**Identification of a crystal with a given Young's modulus from among crystals that contain gallium**

Among 10 crystals that contain gallium, one is sought whose Young's modulus equals 131.26 GPa within 3.00 GPa. The candidates are calculated one after the other with PET-OMat-S in UPET.

Earlier calculations give the following values of mean nearest-neighbour distance for the candidates.

| candidate | structure | mean nearest-neighbour distance (Å) |
|---|---|---|
| LiGa2Ir | Heusler | 2.643 |
| AlGa3InSb5 | Pm | 2.707 |
| GaSb | wurtzite | 2.689 |
| YGaIn2N4 | Cm | 2.086 |
| Ga5As4P | R3m | 2.456 |
| GaIn3SbP3 | Pmm2 | 2.540 |
| Al5Ga3In2Sb10 | Pm | 2.709 |
| Ga3AlAs4 | Pm-3m | 2.682 |
| Sr2VGaO6 | P4/mmm | 2.063 |
| Al2Ga3Sb3P2 | Cm | 2.487 |

The choice is guided by earlier results for crystals that contain gallium: where the mean nearest-neighbour distance is larger, the Young's modulus mostly takes a smaller value.

Starting with GaIn3SbP3, the calculated Young's modulus is 70.66 GPa. Since the value is too low, a candidate with a smaller mean nearest-neighbour distance is chosen, namely YGaIn2N4 (2.086 Å). The calculation gives 129.29 GPa. This crystal is therefore the one sought, and the search ends.